One at a time, 9 crystals of space group C2 that contain selenium are calculated with r2SCAN+D3(BJ) in VASP until one reaches a band gap of 0.42 eV, within 0.03 eV. The table lists the volume per atom for each candidate, taken from earlier calculations.

```json
[
  {"candidate": "ZrHf2Te2Se2S2", "volume per atom (Å³)": 26.9},
  {"candidate": "TeSe", "volume per atom (Å³)": 30.3},
  {"candidate": "Pt2SnSe4S2", "volume per atom (Å³)": 22.9},
  {"candidate": "Te5Se", "volume per atom (Å³)": 32.9},
  {"candidate": "AgSbP2Se6", "volume per atom (Å³)": 25.6},
  {"candidate": "CuSbP2Se6", "volume per atom (Å³)": 24.4},
  {"candidate": "AuSbP2Se6", "volume per atom (Å³)": 25.5},
  {"candidate": "Hf3Te2Se2S2", "volume per atom (Å³)": 26.8},
  {"candidate": "TeSe2", "volume per atom (Å³)": 28.9}
]
```

In earlier results for crystals of space group C2 that contain selenium, those with a larger volume per atom mostly have a smaller band gap. The choice of candidate follows this trend. The search starts with TeSe, which gives 0.55 eV. A larger volume per atom should lower the result, so Te5Se (32.9 Å³) follows and gives 0.42 eV. This crystal fits the target, and no further candidates are needed.